We want the biaxial strain in the (110) plane at which RbCl (CsCl type) has a minimum direct gap of 5.156 eV, give or take 0.005 eV, and find it with PBE in Quantum ESPRESSO. The geometries used here come from an earlier relaxation with PBEsol. Only the settings -1, -0.5, 0, +0.5 and +1 % are available for runs.

The search begins with a run at +0.5 %, giving 5.194 eV. Too high, then, and with one run there is no telling which direction helps. A run at -0.5 % follows and yields 5.247 eV. From a straight line through the last two runs, the target should lie near +1.22 %. A run at +1 %, the nearest setting on offer, gives 5.157 eV. The result lies within the tolerance, which ends the search after three runs.

All of the runs above are collected in the following table, in the order in which they were made.

```
strain (%)  minimum direct gap (eV)
0.5                           5.194
-0.5                          5.247
1                             5.157
```